At which pressure does the lattice parameter a of YTaO4 (P-4m2) equal 3.569 Å, within 0.002 Å? Calculations with r2SCAN in VASP settle it. Only 0, 2.5, 5, 7.5 and 10 GPa can be used. Other settings are not available for runs.

First run: at 2.5 GPa, the value is 3.557 Å.

So far the result is too low. Since pressure usually shortens the lattice parameters, the search moves to 0 GPa. That run gives 3.568 Å. That is close enough to 3.569 Å. No further runs are needed.